## Picking a crystal by its Debye temperature from among crystals of space group P4/mmm that contain nickel

I had 15 crystals of space group P4/mmm that contain nickel and wanted one with a Debye temperature of 412.64 K, give or take 9.00 K. Using MACE-MPA-0 in MACE 0.3.16, I calculated the Debye temperature for one candidate after another. Earlier calculations already give the mean nearest-neighbour distance of each candidate, and I have collected them in the table below.

| candidate | mean nearest-neighbour distance (Å) |
|---|---|
| Fe6NiPt | 2.5097 |
| FeCo2Ni | 2.5051 |
| Co2NiRu | 2.5525 |
| Mn2Ni9Pt | 2.5319 |
| NiMoSi2 | 2.5472 |
| Al2NiCu | 2.5114 |
| Ti5Ni3 | 2.6158 |
| Ti2NiMo | 2.6811 |
| MnCoNi6 | 2.4869 |
| Mn2NiAg | 2.6115 |
| Fe2NiCuPt4 | 2.6637 |
| NiAgPt2 | 2.7505 |
| TiNiSi4 | 2.3994 |
| AlTlNi2 | 2.6641 |
| NiRu | 2.6012 |

Earlier results for crystals of space group P4/mmm that contain nickel show that those with a larger mean nearest-neighbour distance mostly have a lower Debye temperature, and I used this to guide my choice. The first candidate is Fe6NiPt, and its Debye temperature comes out as 368.67 K. Since the value is too low, I chose MnCoNi6, with a mean nearest-neighbour distance of 2.4869 Å, which is smaller. The result is 505.37 K. Fitting a straight line to the last two results suggests a mean nearest-neighbour distance of about 2.5024 Å. The nearest remaining candidate, FeCo2Ni with 2.5051 Å, gives 450.66 K. After three runs, the search ends without a match. Going by the results so far and the rule I used to steer the search, the crystal I was after should have a mean nearest-neighbour distance between 2.5051 Å and 2.5097 Å. Yet none of the candidates I had not tried falls in that range. The closest I came was FeCo2Ni, at 450.66 K.